Which of 12 crystals that contain selenium has a minimum direct gap of 2.95 eV, within 0.10 eV? Candidates were calculated one at a time with SCAN in VASP 6.6.1. Each candidate's mean atomic mass, known beforehand, is given in the table below.

```
candidate           mean atomic mass (u)
ZrGeSn2Se4S4 (C2)                     70
GeSnSeS (R3m)                         76
In2Se3 (Imm2)                         93
Mg4Te3Se (P3m1)                       70
OsSe2 (Pnnm)                         116
Ca3SeS2 (P-6m2)                       44
Mg2BeCd2HgSe6 (Pm)                    80
Be2Cd2Te3Se (R3m)                     88
CdSe (zinc blende)                    96
MgSe (NiAs type)                      52
MgCd2Se3 (Imm2)                       81
SnPbSeS (R3m)                        109
```

Previous results for crystals that contain selenium indicated that the minimum direct gap mostly fell as the mean atomic mass rose, those with a higher mean atomic mass having a smaller minimum direct gap. The search followed this.

The first candidate was Mg2BeCd2HgSe6, with a minimum direct gap of 1.46 eV. The result was too low. Next came Ca3SeS2, with a lower mean atomic mass of 44 u, which gave 3.00 eV. The crystal sought had been found, after two runs.